This search looks for the strain along [0001] under uniaxial stress that brings the transverse strain of NiCu4 (R-3m) to 0.654 % within 0.060 %, using VASP with PBEsol. Only the following settings are available for runs: -2.4, -1.2, +1.2 and +2.4 %.

The first run, at +1.2 %, gives −0.275 %. Running −1.2 % next gives 0.311 %. This setting was chosen because the value was too low and a crystal that is stretched in one direction usually shrinks across it. A straight line through the last two runs reaches the target at about −2.6 %. The nearest available setting is −2.4 %, which gives 0.651 %. This meets the target within the tolerance. The search took three runs in total.